At which thickness of a film with (11-20) faces does the band gap of Zn3HgS4 (P3m1) come to 2.133 eV, within 0.040 eV? We find out with PBEsol in Quantum ESPRESSO. Our data set gives results at 3.9, 5.8, 7.7 and 9.6 Å only.

We start at 7.7 Å. The result is 1.855 eV. We fall short of the target. A second run at 9.6 Å shows the direction. It gives 1.638 eV. The value moves away from the target. We go the other way, to 3.9 Å. The result is 2.498 eV. Between 3.9 Å and 7.7 Å the value crosses the target. At 5.8 Å, inside this range, we find 2.117 eV. The result is within the tolerance, so no further run is needed.